Step by step: screening crystals of space group Pmmm that contain sulfur for their maximum zone-centre phonon frequency without LO shift

Using PBEsol in VASP, we calculate the maximum zone-centre phonon frequency without LO shift of one candidate at a time, looking among 8 crystals of space group Pmmm that contain sulfur for one that gives 517.24 cm⁻¹ within 10.00 cm⁻¹.

Here is the mean atomic mass of each candidate, known before the search begins.

```
candidate  mean atomic mass (u)
Ge4TeSe2S                 76.02
LiGaS2                    35.20
Sn4TeSe2S                 99.06
Pb4TeSe2S                143.30
AgSbS2                    73.44
LiSbS2                    48.21
LiInS2                    46.47
LiAlS2                    24.51
```

Earlier results for crystals of space group Pmmm that contain sulfur show that those with a higher mean atomic mass mostly have a lower maximum zone-centre phonon frequency without LO shift. We can use this to guide our choice.

First up is LiGaS2, for which we obtain 354.99 cm⁻¹. Too low. The next candidate should have a lower mean atomic mass, so we take LiAlS2, at 24.51 u, and get 511.92 cm⁻¹. After two runs, we have our answer: LiAlS2, with 511.92 cm⁻¹, meets the target of 517.24 cm⁻¹.